The aim here is to find at which biaxial strain in the (001) plane the volume per atom of Ti2C (Fd-3m) comes to 13.22 Å³, within 0.02 Å³. I answer this with r2SCAN calculations in VASP. Calculations can be carried out only at the following settings: -1.5, 0, +1.5 and +3 %.

I began at 0 % and obtained 13.38 Å³. Given that stretching a crystal usually gives it more volume, and that the value so far was too high, the appropriate next setting was −1.5 %. At this setting I found 13.21 Å³. The result agrees with the target within the tolerance, and the search was complete after two runs.